## Screening crystals of space group P-6m2 for a target transverse speed of sound

Which of these 14 crystals of space group P-6m2 has a transverse speed of sound of 2.891 km/s, within 0.100 km/s? We calculate the transverse speed of sound one candidate at a time, using PET-OMat-S in UPET. The table lists the mean nearest-neighbour distance for each candidate, from earlier calculations.

\begin{tabular}{lr}
\hline
candidate & mean nearest-neighbour distance (Å) \\
\hline
Ni2AsI & 2.51 \\
CdNi2Au2Ge & 2.61 \\
La7Sc & 3.62 \\
Ta4Cr3WN8 & 2.13 \\
CuAuSn2 & 2.68 \\
WP2 & 2.28 \\
Co5Cu3 & 2.47 \\
WMo3N4 & 2.17 \\
Cr6GeSn & 2.48 \\
TaCrN2 & 2.12 \\
MnFe2Co & 2.41 \\
NbCrC2 & 2.12 \\
V2PSe & 2.43 \\
La2AlGaNi8 & 2.53 \\
\hline
\end{tabular}

Earlier results on crystals of space group P-6m2 are used here. In that group, the transverse speed of sound is mostly lower where the mean nearest-neighbour distance is larger.

First candidate: La2AlGaNi8. Its transverse speed of sound is 2.607 km/s.

Too low, so we look for a smaller mean nearest-neighbour distance. V2PSe has 2.43 Å. It gives 3.893 km/s.

A linear estimate puts the target at about 2.51 Å in mean nearest-neighbour distance. The nearest candidate left is Ni2AsI, with 2.51 Å. Result: 1.520 km/s.

The value falls short. A crystal with a smaller mean nearest-neighbour distance should help. Co5Cu3, at 2.47 Å, gives 2.844 km/s.

That matches the target of 2.891 km/s. This is the crystal sought.